A mean nearest-neighbour distance of 2.123 Å, within 0.030 Å, is sought among 15 crystals of three elements. Candidates are calculated one after another with PET-OMat-S+D3(BJ) in UPET. Each candidate's mean atomic mass is known beforehand, as listed below.

\begin{tabular}{lrr}
\hline
candidate & structure & mean atomic mass (u) \\
\hline
Mg5TeSe4 & I-4m2 & 56.5 \\
ScTaS6 & Pm & 52.3 \\
ZnGeP2 & Pna2\_1 & 50.0 \\
Al5B2P7 & Imm2 & 26.7 \\
Ga3InP4 & P-43m & 56.0 \\
Al3BAs4 & Amm2 & 48.9 \\
ZrHfS4 & C2/m & 66.3 \\
AlGa2N3 & I-4m2 & 34.7 \\
Cd4SeS3 & P-43m & 78.1 \\
Sr3AlN3 & P6\_3/m & 47.4 \\
Si2GeO6 & C222 & 25.0 \\
Si5GeC4 & I-4 & 26.1 \\
Ru4SiGe3 & R3 & 81.3 \\
LiSbSe2 & I4\_1/amd & 71.7 \\
BaSrTe2 & P4/mmm & 120.0 \\
\hline
\end{tabular}

The search was guided by earlier results for crystals of three elements. In these, the mean nearest-neighbour distance is mostly larger where the mean atomic mass is higher. The first calculation, for AlGa2N3, gives 1.923 Å. This is too low. A crystal with a higher mean atomic mass is next. This is Sr3AlN3, with a mean atomic mass of 47.4 u. It gives 2.143 Å. The value for Sr3AlN3 is 2.143 Å, which meets the target of 2.123 Å. Two runs were needed.